The question here is which uniaxial strain along z gives MgO (rock salt) a band gap of 5.56 eV, to within 0.02 eV. Calculations with r2SCAN, run in the unnamed code, are used to answer it. Within this protocol, a run can be made at each of 0, +0.5, +1, +1.5, +2, +2.5 and +3 %, and at no setting outside this list.

Starting at 0 %, the result is 5.68 eV. The value obtained at the extreme setting used first is too high. This leaves only the settings on one side to be examined, beginning with +0.5 %, for which the calculation gives 5.63 eV. The last two runs, joined by a straight line, point to roughly +1.20 %. The closest setting that can be used is +1 %, and it yields 5.57 eV. This value satisfies the tolerance, so the protocol stops at this point.

To close the protocol, the runs are listed below in the same order in which they were made.

| strain (%) | band gap (eV) |
|---|---|
| 0 | 5.68 |
| 0.5 | 5.63 |
| 1 | 5.57 |